### Setting the volume per atom of Al3Ga3AsP5 (P1) by variation of pressure

Target for this series: a volume per atom of 21.11 Å³ for Al3Ga3AsP5 (P1), within 0.03 Å³, by adjusting the pressure. Calculations are done with SevenNet-l3i5 in SevenNet 0.13.0. It should be recorded that runs were possible at 0, 0.5, 1, 1.5 and 2 GPa and at no other settings.

The series began at 1 GPa, with a result of 20.96 Å³. Given that pressure lowers the volume per atom, a value that is too low indicates on which side the next setting should lie. Accordingly, 0 GPa was chosen and gave 21.23 Å³. A straight line through the last two runs reaches the target at about 0.44 GPa. The nearest available setting, 0.5 GPa, gave 21.09 Å³. The result agrees with the target of 21.11 Å³ within the tolerance, so no further runs are needed. The search took three runs.